This section records a search among 10 crystals of space group P-3m1 for one with an elastic constant C11 of 115 GPa, with a tolerance of 7 GPa. Candidates are calculated one after another with PET-OMat-S using UPET 0.3.1.

The table below gives the volume per atom of each candidate, taken from earlier calculations.

```
candidate,volume per atom (Å³)
Hf4Al2CN,16.278
CoIr2Si6,14.715
CoPt2Si6,15.085
BaCaSi4,23.487
Ni5Te8,21.580
Hf4Cr2CN,15.646
ZrRu2N3,10.404
Nb2AlAsS4,19.100
LaSc2N3,13.674
Mn3HgTe4,26.876
```

For crystals of space group P-3m1, previous results indicate that the volume per atom and the elastic constant C11 tend to move in opposite directions, a larger volume per atom mostly accompanying a lower elastic constant C11. The next candidate is chosen with this in mind. For Hf4Cr2CN, the first candidate, the elastic constant C11 comes out at 276 GPa. Since the result exceeds the target, Ni5Te8 is chosen next for its larger volume per atom of 21.580 Å³. Its value is 116 GPa. The crystal sought has therefore been found, after two runs.